# Matching a prescribed formation energy within a set of crystals that contain niobium

One at a time, 13 crystals that contain niobium are calculated with PBE+D3(BJ) in VASP 6.6.1 until one gives a formation energy of -0.5999 eV/atom within 0.0200 eV/atom. Previously calculated values of the volume per atom for all candidates are collected in the table that follows.

| candidate | volume per atom (Å³) |
|---|---|
| ZrHfTaNbS8 (P2/m) | 19.8 |
| NbSbAs2Cl2 (P3m1) | 22.5 |
| Nb3MoS8 (R3m) | 18.0 |
| NbMo3Se5S3 (Pm) | 19.1 |
| NbMo3S8 (Pmm2) | 17.5 |
| Nb3MoTe3Se2S3 (Pm) | 21.3 |
| NbGaS4 (P-6m2) | 18.2 |
| HfNbSn2S8 (Cm) | 21.7 |
| NbCrS4 (Cm) | 16.9 |
| Nb3VTe4Se4 (P3m1) | 22.4 |
| NbMo2S6 (Cm) | 17.3 |
| NbMo3Se4S4 (Pm) | 18.8 |
| ZrNbW2Se8 (P3m1) | 21.2 |

Among crystals that contain niobium, a larger volume per atom has mostly gone with a higher formation energy in earlier results. The choice of candidates follows this trend. First in line is NbCrS4, with a formation energy of -0.9557 eV/atom. Next is ZrHfTaNbS8, whose volume per atom of 19.8 Å³ is larger. Its result is -1.3790 eV/atom. The result for ZrHfTaNbS8 moved away from the target, against the rule of thumb, so volume per atom is not the only factor. The search continues. Since the value is too low, NbSbAs2Cl2 is tried next, having a larger volume per atom of 22.5 Å³. It yields -0.3018 eV/atom. Next comes HfNbSn2S8, whose volume per atom of 21.7 Å³ is closest to the linear estimate of 21.8 Å³. Its result is -0.9009 eV/atom. The linear estimate for volume per atom is about 22.1 Å³. Of the remaining candidates, Nb3VTe4Se4 (22.4 Å³) is nearest and returns -0.6026 eV/atom. With this, the crystal sought is found after five runs.